The search covers 15 crystals that contain aluminium, of which one with an elastic constant C12 of 124.4 GPa, to within 5.0 GPa, is required. Each candidate is calculated individually with MACE-MPA-0 in MACE.

The table below lists the volume per atom of each candidate, taken from earlier calculations.

| candidate | volume per atom (Å³) |
|---|---|
| Al3Ga2AsP4 (R3m) | 21.250 |
| Y4AlPd4Bi (P4/m) | 22.608 |
| AlCu2Ru (Heusler) | 13.005 |
| Al2Ga4SbAs5 (P3m1) | 24.530 |
| TiAlCo (I4mm) | 13.883 |
| AlPb2SbO6 (P4/mmm) | 12.701 |
| CsAlSe2 (Fd-3m) | 39.781 |
| Hf2AlC (P6_3/mmc) | 16.575 |
| YAlIn2N4 (I-4) | 15.087 |
| ScZnAlC2 (P-4m2) | 13.550 |
| AlNiCuPt (P4mm) | 13.056 |
| Ti2NbAl3 (P-3m1) | 16.464 |
| TiAlNiCu (F-43m) | 13.212 |
| MnAl2Ag (P4/mmm) | 14.741 |
| Al2Ni7Si2 (P-6m2) | 12.041 |

In earlier results for crystals that contain aluminium, the volume per atom and the elastic constant C12 mostly move in opposite directions, those with a larger volume per atom having a lower elastic constant C12. This serves as a guide to the choice.

1. The first candidate is Al2Ni7Si2, for which the elastic constant C12 comes out as 179.5 GPa.
2. The result lies above the target. A candidate with a larger volume per atom is therefore selected, namely Al3Ga2AsP4, at 21.250 Å³, and its calculation yields 61.9 GPa.
3. Drawing a straight line through the two most recent results, the target corresponds to a volume per atom of approximately 16.356 Å³. The closest remaining candidate is Ti2NbAl3, at 16.464 Å³, which gives 123.5 GPa.

This crystal thus satisfies the criterion, and the search ends here.